## Finding the biaxial strain in the (010) plane that gives Mn2FeNi12Pt (Pmmm) the wanted density

At which biaxial strain in the (010) plane does the density of Mn2FeNi12Pt (Pmmm) reach 9.604 g/cm³, within 0.020 g/cm³? I ran MACE-MPA-0 calculations in MACE to find out. For this check, the available settings are -2, -1, 0, +1 and +2 %, so the answer has to come from one of those.

First run at 0 %: 9.559 g/cm³.

Stretching a crystal usually lowers its density. Given that the value is too low, −1 % is the sensible next setting, and it gives 9.647 g/cm³. No setting hits the target. −1 % and 0 % are neighbours and their results bracket 9.604 g/cm³, yet both fall outside the tolerance. Best of the two is −1 % at 9.647 g/cm³. Interpolating linearly, the target would be reached near −0.5 %.